### Finding the share of Se replaced by S at which MgZnCd4Se6 (Pm) reaches a wanted lattice parameter a

At which share of Se replaced by S does the lattice parameter a of MgZnCd4Se6 (Pm) reach 7.2487 Å, within 0.0200 Å? We answer this with LDA calculations in VASP 6.6.1. Runs can be performed at 0, 16.7, 50, 83.3 and 100 %, but not at any intermediate setting.

The first calculation, at 50 %, yields 7.0975 Å. Too low so far. To see which way to move, we add a run at 100 %, giving 6.9361 Å. By a linear estimate the target lies near 3 %. The nearest setting we can use is 0 %, which gives 7.2530 Å. This lies within the tolerance, which completes the search.